Finding the pressure that gives CaMg2Bi2 (P-3m1) a chosen elastic constant C12

Our goal is an elastic constant C12 of 33.60 GPa for CaMg2Bi2 (P-3m1), within 0.70 GPa, and the setting we can change is the pressure. We find it by running PBEsol calculations in VASP 6.6.1. Before we look for an answer, keep in mind that calculations can only be run at a fixed set of settings, namely 0, 1, 2 and 4 GPa.

As a starting point we choose 0 GPa, and the calculation gives 26.23 GPa. With 2 GPa, the next run gives 33.44 GPa. We chose this setting because the first run, made at one end of the range, gave a value that was too low, which leaves only the settings on one side. That result lies within the tolerance, and we can stop here. The search took two runs.